### GaAlAs2 (R3m): biaxial strain in the (0001) plane needed for a given volume per atom

GaAlAs2 (R3m), volume per atom. Want 23.58 Å³, within 0.05 Å³. Will scan biaxial strain in the (0001) plane. PBE+D3(BJ) calculations in CP2K. The available settings are -1, 0, +1 and +2 %. Nothing in between can be run.

First calculation at 0 % gives 22.88 Å³.

Value too low at this point. Stretching a crystal usually gives it more volume, so we try +2 % next. The run gives 23.58 Å³. That is within the tolerance. We stop here.